Share of Te replaced by Se needed for a given lattice parameter a in TaNbTe8 (P422)

This entry records a search for the share of Te replaced by Se at which TaNbTe8 (P422) attains a lattice parameter a of 6.27 Å to within 0.03 Å, using PBEsol in the unnamed code. For this question the available runs cover 0, 37.5, 50, 87.5 and 100 % only.

A first calculation at 50 % returns 6.21 Å. That falls short of the target, but one run alone does not reveal the direction to take. A second run at 37.5 % yields 6.29 Å. With this the result falls inside the tolerance, so no further runs are needed. Between the runs, the value should pass through exactly 6.27 Å at about 40.6 %.